# Computational screening of crystals that contain cadmium by maximum zone-centre phonon frequency without LO shift

Which of 13 crystals that contain cadmium has a maximum zone-centre phonon frequency without LO shift of 580.37 cm⁻¹, within 30.00 cm⁻¹? We calculate maximum zone-centre phonon frequency without LO shift for one candidate at a time, at the MACE-MPA-0+D3(BJ) level with MACE. As a starting point, the table below gives the bulk modulus of each candidate from earlier calculations.

```json
[
  {"candidate": "CdSe (wurtzite)", "bulk modulus (GPa)": 44.1},
  {"candidate": "Sc2CdSnO6 (P-3m1)", "bulk modulus (GPa)": 91.5},
  {"candidate": "ZnCdH4O4 (P2/m)", "bulk modulus (GPa)": 57.9},
  {"candidate": "MgZnCdS3 (P3m1)", "bulk modulus (GPa)": 63.4},
  {"candidate": "CdGe2SnO7 (C2)", "bulk modulus (GPa)": 124.9},
  {"candidate": "Ce2CdSnO6 (R3)", "bulk modulus (GPa)": 81.0},
  {"candidate": "Mg3Zn2CdS6 (P3m1)", "bulk modulus (GPa)": 64.7},
  {"candidate": "MgCd2Te2Se (Cm)", "bulk modulus (GPa)": 41.5},
  {"candidate": "CdSnO3 (R32)", "bulk modulus (GPa)": 146.6},
  {"candidate": "Zn2Cd4SeS5 (P3m1)", "bulk modulus (GPa)": 58.3},
  {"candidate": "La2MnCdO6 (R-3)", "bulk modulus (GPa)": 141.1},
  {"candidate": "Cd2GeSnO6 (R3)", "bulk modulus (GPa)": 163.3},
  {"candidate": "MnCdSe2 (R3m)", "bulk modulus (GPa)": 44.1}
]
```

For crystals that contain cadmium, earlier results show that a higher bulk modulus mostly goes with a higher maximum zone-centre phonon frequency without LO shift. This trend guides the choice of the next candidate.

The calculation for Cd2GeSnO6 comes first and returns 705.21 cm⁻¹.

A lower bulk modulus is needed, and La2MnCdO6 (141.1 GPa) is calculated next, returning 603.99 cm⁻¹.

Since this agrees with the target of 580.37 cm⁻¹, the search ends with this crystal.